We want the strain along [100] under uniaxial stress at which the minimum direct gap of W3MoO12 (Cm) reaches 1.74 eV, within 0.04 eV. r2SCAN calculations in GPAW answer this. Only a fixed set of settings is available: -2.4, -1.2, 0, +1.2 and +2.4 %.

We start at 0 %. The result is 1.52 eV. The result lies too low. A single run cannot show the trend. We test +2.4 % and get 1.85 eV. The linear estimate from the last two runs is about +1.6 %. The nearest setting we can use is +1.2 %. The result is 1.65 eV. The search ends without a match. Results for +1.2 % and +2.4 % bracket the target of 1.74 eV, but both miss the tolerance. We report +1.2 % as the closest, at 1.65 eV. Linear interpolation puts the target near +1.7 %.

Each run from the steps above has one row in the table. The rows follow the order of the runs.

```
strain (%),minimum direct gap (eV)
0,1.52
2.4,1.85
1.2,1.65
```